### Which pressure gives NaIO4 (I4_1/a) the wanted refractive index

Here is how I found the pressure at which NaIO4 (I4_1/a) has a refractive index of 1.897, to within 0.010. All runs were done with PBE in VASP 6.6.1. Runs are possible only at 0, 3, 6 and 12 GPa, so that is the set of settings to choose from.

To begin with I tried 0 GPa, which gave 1.765. Since the starting run sat at the extreme end of the range and its result was already too low, the search could only move the other way. I tried 3 GPa next and got 1.839. From a linear estimate based on the last two runs, the target should lie near 5.4 GPa, so I went to the nearest available setting, 6 GPa, and got 1.890. This run, at 6 GPa, gave 1.890, which is close enough to 1.897, and so three runs were enough.